There are 12 candidates, all crystals that contain sodium. The goal is an effective electron mass of 0.164 mₑ, with a tolerance of 0.010 mₑ. Calculations use r2SCAN in VASP, one crystal at a time.

Earlier calculations supply the band gap for each candidate. The table below gives them.

```
candidate    structure  band gap (eV)
Na2PdC2          P-3m1            1.0
NaLaSn2O6        Fm-3m            2.5
NaSrHfNbO6       F-43m            3.0
KNaCl2            Cmcm            4.0
NaSbO3            Cmcm            1.6
K4Na4ICl3O2       Amm2            1.7
NaAgSe          I4/mmm            1.9
NaLiY2S4            Cm            2.2
NaTaO3           Fd-3m            3.2
NaAsSe2           R-3m            1.0
Na6AgAuO2        Fm-3m            1.0
NaNO2             Imm2            2.8
```

The choice is guided by earlier results for crystals that contain sodium. There, a larger band gap usually means a larger effective electron mass. The opening candidate, NaSbO3, yields 0.444 mₑ. The result exceeds the target. So the search moves to a smaller band gap, picking NaAsSe2 (1.0 eV). The result is 0.167 mₑ. This is the crystal that was looked for. The search took two runs.